The question for MgO (rock salt) is at which biaxial strain in the (001) plane its mean nearest-neighbour distance reaches 2.0805 Å, within 0.0020 Å. We are answering it with PBEsol calculations in VASP 6.6.1. Only 0, +1, +2 and +3 % are open to us as settings for the runs.

We started at 0 % and got 2.1049 Å. A value that is too high from the very end of the range narrows things down to one side. Our next run therefore used +2 %, and it returned 2.0805 Å. We are now within the tolerance of the target, so no further runs are needed. In total the search took two runs.